A search among crystals that contain manganese for a crystal with a given mean nearest-neighbour distance

This search looks among 8 crystals that contain manganese for one whose mean nearest-neighbour distance is 2.72 Å within 0.01 Å, calculating candidates one by one with vdW-DF in SIESTA. Each candidate's mean atomic mass, already known, appears in the table below.

<table>
<tr><th>candidate</th><th>mean atomic mass (u)</th></tr>
<tr><td>Li2TaMn3O8 (C2/m)</td><td>34.8</td></tr>
<tr><td>Li2Mn3SbO8 (C2/m)</td><td>30.6</td></tr>
<tr><td>V2Mn2O7 (C2/m)</td><td>29.4</td></tr>
<tr><td>Li2NbMn3O8 (C2/m)</td><td>28.5</td></tr>
<tr><td>Mn2BiSbO6 (Cm)</td><td>53.7</td></tr>
<tr><td>MnZn3 (P6_3/mmc)</td><td>62.8</td></tr>
<tr><td>Li2VMn3O8 (C2/m)</td><td>25.5</td></tr>
<tr><td>Mn2Cr2C (P4/mmm)</td><td>45.2</td></tr>
</table>

The choice of candidates was guided by earlier results for crystals that contain manganese, in which a higher mean atomic mass mostly came with a larger mean nearest-neighbour distance.

We begin with Li2Mn3SbO8, which gives 1.97 Å. The value falls short of the target, so the next candidate has a higher mean atomic mass. This is MnZn3, with 62.8 u, and it gives 2.72 Å. This is the crystal that was sought, and the search ends here.